**Finding a crystal with a chosen formation energy among crystals that contain strontium**

Which of 14 crystals that contain strontium has a formation energy of -1.89 eV/atom, within 0.10 eV/atom? We calculate the formation energy for one candidate at a time. Each run uses LDA in VASP.

The table below lists the mean nearest-neighbour distance of each candidate from earlier calculations.

| candidate | structure | mean nearest-neighbour distance (Å) |
|---|---|---|
| SrCaZr2O6 | P4/mmm | 2.2118 |
| SrRhGe3 | I4mm | 2.5752 |
| Sr2TiMnS6 | Fm-3m | 2.4555 |
| Sr3ZrHf2O9 | P4/mmm | 2.2031 |
| BaSrZrHfO6 | Pmmm | 2.2196 |
| BaSrZrTiO6 | F-43m | 2.1391 |
| Sr2HN | R-3m | 2.5969 |
| BaSrTiSnO6 | Pmmm | 2.1290 |
| Sr4Ti2NbSnO12 | I4/mmm | 2.0983 |
| SrMg4Zr | P-6m2 | 2.9931 |
| BaSrPt2As2 | P-6m2 | 2.7432 |
| SrMnSO2 | P4/mmm | 2.1553 |
| SrCaTe2 | R-3m | 3.1628 |
| SrWSeO2 | P4/mmm | 2.2702 |

Among crystals that contain strontium, a larger mean nearest-neighbour distance mostly goes with a higher formation energy. This is known from earlier results. It guides the choice of candidates.

We begin with SrRhGe3, which gives -0.65 eV/atom.

The last result is too high. We therefore try SrWSeO2, whose mean nearest-neighbour distance of 2.2702 Å is smaller. This gives -1.90 eV/atom.

This crystal meets the tolerance. The search ends after two runs.